# Looking through crystals of three elements for a given maximum zone-centre phonon frequency without LO shift

Among 9 crystals of three elements, one is sought whose maximum zone-centre phonon frequency without LO shift is 564 cm⁻¹ within 9 cm⁻¹. Calculations with PET-OMat-S in UPET are run on one candidate after another.

From earlier calculations, we already know the bulk modulus of every candidate. The table lists them.

| candidate | bulk modulus (GPa) |
|---|---|
| W4Si7Ge (Pm) | 208.7 |
| Ru4Si3Ge (R3) | 187.4 |
| AuPtSn2 (P-3m1) | 90.5 |
| GaIn2As3 (P3m1) | 51.5 |
| TaNi6Si4 (P-6m2) | 194.1 |
| GePb2C (P-4m2) | 53.5 |
| SnPb2S3 (P-3m1) | 54.0 |
| TaW5N6 (Cm) | 357.5 |
| Sc2Ag2Sn (P4/mbm) | 77.7 |

The choice is guided by earlier results for crystals of three elements. There, crystals with a higher bulk modulus mostly had a higher maximum zone-centre phonon frequency without LO shift.

1. For AuPtSn2, the first candidate, the calculation gives 171 cm⁻¹.
2. That is below the target. A crystal with a higher bulk modulus should help, so TaW5N6 (357.5 GPa) is next, giving 563 cm⁻¹.

This is the crystal we were looking for, so the search stops here.